The target is an elastic constant C44 of 75 GPa, within 2 GPa, among 10 crystals that contain calcium. Each candidate's elastic constant C44 is calculated in turn with PBE in the unnamed code. Earlier calculations already give the formation energy of every candidate. They are listed below.

<table>
<tr><th>candidate</th><th>structure</th><th>formation energy (eV/atom)</th></tr>
<tr><td>CaLaTi2O6</td><td>Fm-3m</td><td>-3.1545</td></tr>
<tr><td>CaMgGe</td><td>half-Heusler</td><td>-0.4978</td></tr>
<tr><td>CaMgZr2P4</td><td>P4/mmm</td><td>-1.0188</td></tr>
<tr><td>SrCaO2</td><td>R-3m</td><td>-2.8081</td></tr>
<tr><td>SrCaNCl</td><td>R3m</td><td>-1.4912</td></tr>
<tr><td>CaRuO3</td><td>cubic perovskite</td><td>-1.6658</td></tr>
<tr><td>CaMgHf2P4</td><td>P4/mmm</td><td>-0.9681</td></tr>
<tr><td>Ca6GaN5</td><td>P6_3/mcm</td><td>-0.7831</td></tr>
<tr><td>CaMgTi2P4</td><td>P4/mmm</td><td>-0.7473</td></tr>
<tr><td>Ca2ZrTiO6</td><td>P4/mmm</td><td>-3.0774</td></tr>
</table>

Among crystals that contain calcium, a higher formation energy has mostly gone with a lower elastic constant C44 in earlier results. That guided the choice here.

1. For CaMgTi2P4, the first candidate, the result is 40 GPa.
2. The result is below the target, so I took SrCaO2, with a lower formation energy of -2.8081 eV/atom. It gives 63 GPa.
3. The value is too low, so a lower formation energy is needed. CaLaTi2O6, at -3.1545 eV/atom, gives 79 GPa.
4. The linear estimate from the last two results is a formation energy of about -3.0679 eV/atom. The closest remaining candidate is Ca2ZrTiO6, at -3.0774 eV/atom, giving 75 GPa.

This crystal is the one being sought, so the search ends after four runs.